Adjustment of the lattice parameter c of Pd4SiGe3 (P2_1/m) by share of Pd replaced by Ni

The aim is to determine the share of Pd replaced by Ni for which Pd4SiGe3 (P2_1/m) attains a lattice parameter c of 11.402 Å, within a tolerance of 0.050 Å. The calculations are carried out in the unnamed code with PBEsol. Calculations are available only at the following settings: 0, 25, 62.5, 75 and 100 %.

The first run, at 25 %, gives 12.155 Å. This is above the target. Since a single run does not show which direction to take, a second run is made at 62.5 %. It gives 11.826 Å.

The direction of the last step was correct, but its size was too small. Continuing in the same direction, the run at 100 % gives 11.372 Å. This value meets the target of 11.402 Å within the tolerance, which concludes the search.